## Target minimum optical phonon frequency for BP (wurtzite): search over strain along [0001] under uniaxial stress

For BP (wurtzite), the strain along [0001] under uniaxial stress is varied until the minimum optical phonon frequency comes to 186.82 cm⁻¹ within 0.70 cm⁻¹. Runs use VASP 6.6.1 with SOGGA11. Only the settings -3.6, -2.4, -1.2 and 0 % are available for runs.

Run 1 at -1.2 %: 196.89 cm⁻¹.

The result lies above the target, and a single run gives no direction. The run at 0 % gives 200.64 cm⁻¹.

A straight line through the last two runs reaches the target at about -4.4 %. The nearest available setting, -3.6 %, gives 186.88 cm⁻¹.

That is close enough to 186.82 cm⁻¹, and no further runs are made.